Among 8 crystals of space group I4_1/amd, one with a refractive index of 2.097, within 0.020, was sought. Each candidate was calculated in turn with PBEsol in the unnamed code.

The band gap of each candidate was known from earlier calculations and is listed below.

| candidate | band gap (eV) |
|---|---|
| ThO2 | 3.02 |
| SrAg2O2 | 1.51 |
| PaYO4 | 2.92 |
| LaVO4 | 3.04 |
| ThGeO4 | 3.90 |
| ThSiO4 | 4.98 |
| TaBO4 | 3.59 |
| SrCu2O2 | 1.73 |

In earlier results for crystals of space group I4_1/amd, those with a larger band gap mostly had a lower refractive index, and this trend guided the search.

1. The first calculation, for SrCu2O2, gave a refractive index of 2.504.
2. This was too high, so a crystal with a larger band gap came next: ThGeO4, with a band gap of 3.90 eV. It gave 2.011.
3. A linear estimate from the last two results placed the target near a band gap of 3.52 eV. The closest remaining candidate was TaBO4, at 3.59 eV, which gave 2.271.

The search ended without a match. Based on the results obtained and the rule that guided the search, the wanted crystal was expected to have a band gap between 3.59 eV and 3.90 eV, but none of the untried candidates fell in that range. The closest result was that of ThGeO4, at 2.011.